For Sr2RuO4 (I4/mmm), the strain along [100] under uniaxial stress was sought at which the volume per atom equalled 13.965 Å³ to within 0.010 Å³. The volume per atom was calculated with PBE using VASP. Only the settings -2, -1, 0, +1 and +2 % were accessible to the calculations.

At 0 %, the initial calculation yielded 13.907 Å³. The current value was too low, and because stretching a crystal usually gives it more volume, the search turned to the side this implied. At +1 % the result was 13.958 Å³. As this was within the tolerance, the search stopped at that point.